We look for the biaxial strain in the (001) plane that gives MgHgS2 (P-4m2) an in-plane stress of -0.98 GPa, within 0.10 GPa, using LDA calculations in CP2K 2026.2. Runs can only be set up at the following settings: -2, -1, +1 and +2 %.

The search begins at +2 %, which gives 0.90 GPa. So far the result is too high, and it is known that more stretching needs more tensile stress. The search therefore continues with +1 % and obtains 0.46 GPa. From a linear estimate based on the last two runs, the target lies near -2.3 %. The closest setting we can use is -2 %, giving -1.01 GPa. With this, the result is within the tolerance and we stop after three runs.